**Identifying a crystal with a given formation energy among crystals that contain selenium**

Among 12 crystals that contain selenium, we look for a formation energy of -1.074 eV/atom, allowing a tolerance of 0.040 eV/atom. The formation energy is computed with PET-MAD-S 1.6 in UPET, one candidate at a time.

For all candidates, the mean atomic mass is known in advance, as given in the following table.

| candidate | mean atomic mass (u) |
|---|---|
| ZnCd4Se5 (I-4m2) | 91 |
| Rb2Na2Se3S3 (Cm) | 55 |
| MgZnSe2 (P3m1) | 62 |
| LiBiSe2 (P4mm) | 93 |
| SnSe (CsCl type) | 99 |
| SrSnSe2 (Imma) | 91 |
| Be2Cd2Te3Se (R3m) | 88 |
| Y3SeS2 (Immm) | 68 |
| Li3AgSe2 (R-3m) | 48 |
| Sn2Sb2Se5 (Cm) | 97 |
| Pb2SeS (C2/m) | 131 |
| Mg6Te5Se (P-3m1) | 72 |

Earlier results for crystals that contain selenium show a tendency for the formation energy to be higher when the mean atomic mass is higher. This is used to guide the selection.

For Be2Cd2Te3Se, the first candidate, the formation energy comes out as -0.540 eV/atom. With the result above the target, we continue with Y3SeS2, whose mean atomic mass is lower at 68 u. It gives -2.206 eV/atom. Because this is too low, the search moves to Mg6Te5Se, a crystal with a higher mean atomic mass of 72 u. Its result is -1.059 eV/atom. No further crystals need to be examined, since this one meets the target within the tolerance.